At what pressure does the mean nearest-neighbour distance of BN (wurtzite) come to 1.5578 Å, within 0.0006 Å? I answered this with PW91 calculations in ABINIT. The calculations were limited to the settings 0, 3, 6 and 9 GPa. Any answer therefore refers to one of these values rather than to a point in between.

Starting at 0 GPa gives a value of 1.5660 Å. It is known that pressure usually brings the atoms closer together. As the result up to this point was too high, this pointed towards 3 GPa, which gave 1.5619 Å. A linear estimate based on the last two runs gives about 6.0 GPa. The nearest available setting is 6 GPa, and there the result is 1.5580 Å. This is close enough to 1.5578 Å to meet the tolerance, and so the search ended.

The table below lists all of the runs described above, in the order in which they were carried out.

```json
[
  {"pressure (GPa)": 0, "mean nearest-neighbour distance (Å)": 1.5660},
  {"pressure (GPa)": 3, "mean nearest-neighbour distance (Å)": 1.5619},
  {"pressure (GPa)": 6, "mean nearest-neighbour distance (Å)": 1.5580}
]
```